Looking among crystals of space group Pm-3m for one with the wanted maximum zone-centre phonon frequency without LO shift

We want to find, among 9 crystals of space group Pm-3m, one with a maximum zone-centre phonon frequency without LO shift of 575.92 cm⁻¹, give or take 10.00 cm⁻¹. I calculate the maximum zone-centre phonon frequency without LO shift with MACE-MPA-0 in MACE 0.3.16 for one candidate after the other. The table below lists the volume per atom for each candidate, taken from earlier calculations.

| candidate | volume per atom (Å³) |
|---|---|
| LaAl6 | 31.381 |
| Li8Te3O | 19.079 |
| Ti3NiSi8 | 16.433 |
| TiNb3N4 | 10.664 |
| Sr3SbN | 28.253 |
| Ti3AlC | 14.326 |
| Ti3InN4 | 10.543 |
| Cu3HgC | 12.809 |
| Ba3GaO | 32.733 |

Among crystals of space group Pm-3m, a larger volume per atom has mostly gone with a lower maximum zone-centre phonon frequency without LO shift in earlier results. That helped decide which candidate to try.

I started with Ba3GaO, which gave 115.59 cm⁻¹. That is too low, so the next candidate has a smaller volume per atom: Ti3InN4, with 10.543 Å³. It gave 571.46 cm⁻¹. That matches the target of 575.92 cm⁻¹ within the tolerance, so this is the crystal I was looking for. It took two runs to find it.